Our question is at what biaxial strain in the (001) plane the density of GeNi2O4 (spinel) reaches 5.86 g/cm³, allowing a tolerance of 0.01 g/cm³. To answer it, we run calculations with CHGNet 0.3.0 in the chgnet package. Only -0.75, 0, +0.75 and +1.5 % are available as settings for the runs, and any answer must be chosen from among them.

The first run is made at 0 % and gives a value of 5.83 g/cm³. With a value that is too low, we can use what physics tells us to pick the next setting. In this case stretching a crystal usually lowers its density, which points toward -0.75 %, and that setting gives 5.87 g/cm³. That result is close enough to the target, 5.86 g/cm³, and the search ends after two runs. For a more precise answer, interpolation between the runs puts exactly 5.86 g/cm³ at about -0.563 %.